Here is how I found the biaxial strain in the (001) plane at which SiO2 (C2) has a volume per atom of 17.61 Å³, to within 0.03 Å³. All runs were done with PET-OMAD-S in UPET. Bear in mind that the calculations can be set up at 0, +1, +2 and +3 % and at no other settings.

I started at +3 % and got 17.78 Å³. The value so far was too high, and since stretching a crystal usually gives it more volume, the next setting had to lie on the side that corrects this. I chose +2 %, which gave 17.60 Å³.

Since this lies within the tolerance, the search was complete after two runs. An interpolation between the runs puts exactly 17.61 Å³ at around +2.06 %.